# Among crystals of space group Fm-3m, one crystal with the wanted band gap

Calculations with TPSS in VASP 6.6.1 are made for one candidate after another, to find which of 9 crystals of space group Fm-3m has a band gap of 4.405 eV within 0.100 eV. The mean nearest-neighbour distance of every candidate is known from previous calculations and is tabulated as follows.

| candidate | mean nearest-neighbour distance (Å) |
|---|---|
| Rb2AgBiCl6 | 2.9362 |
| ZrTiSn2O6 | 2.1501 |
| Ca2ZrTiO6 | 2.1323 |
| Ba2TaSbO6 | 2.2314 |
| Ca6GeSnO2 | 2.5898 |
| Sr2HfGeO6 | 2.1101 |
| CdAu3 | 2.8654 |
| K2PtI6 | 2.9954 |
| Ba2ZrPbO6 | 2.2804 |

Among crystals of space group Fm-3m, a larger mean nearest-neighbour distance has in earlier results mostly gone with a smaller band gap. The search makes use of this. The search begins with Ba2TaSbO6. Its band gap is calculated as 1.763 eV. As the value is below the target, Sr2HfGeO6 is tried next, having a smaller mean nearest-neighbour distance (2.1101 Å). It yields 4.409 eV. The crystal therefore meets the requirement, and the search stops after two runs.